Finding the share of O replaced by S that gives Zr2HfTiO8 (C222) a chosen mean nearest-neighbour distance

This search uses WC in SIESTA to find the share of O replaced by S at which Zr2HfTiO8 (C222) reaches a mean nearest-neighbour distance of 2.36 Å within 0.05 Å. The calculations can only be run at the following settings: 0, 12.5, 50, 75 and 100 %.

At 100 %, the starting point, the calculation yields 2.46 Å.

We started at the edge of the range of settings. That result was too high, which left only the settings on one side as candidates. Of these, 50 % came next, with a result of 2.10 Å.

A linear estimate from the last two runs puts the target at roughly 86 %. The nearest setting available is 75 %, and the run there yields 2.21 Å.

The search ends without a setting that meets the target. The target of 2.36 Å lies between the results for 75 % and 100 %, which are neighbouring settings, but neither result is within the tolerance. The closer of the two is 100 %, with 2.46 Å. A straight line between the two results reaches the target at about 90 %.